To find the pressure that gives Co2NiPdPt2 (C2/m) a volume per atom of 13.32 Å³ (within 0.02 Å³), I ran SIESTA 5.4.2 with PBE at several settings. We can only run it at 0, 1.5, 3 and 6 GPa.

First I tried 0 GPa. The result was 13.41 Å³. We are too high at this point. It is known that pressure lowers the volume per atom. That points to 3 GPa, which gives 13.21 Å³. A linear estimate from the last two runs puts the target near 1.4 GPa. I used 1.5 GPa, the closest setting available. The result was 13.31 Å³. This lies within the tolerance of the target. The search took three runs.

This table sums up the runs above, in order.

```
pressure (GPa)  volume per atom (Å³)
0                              13.41
3                              13.21
1.5                            13.31
```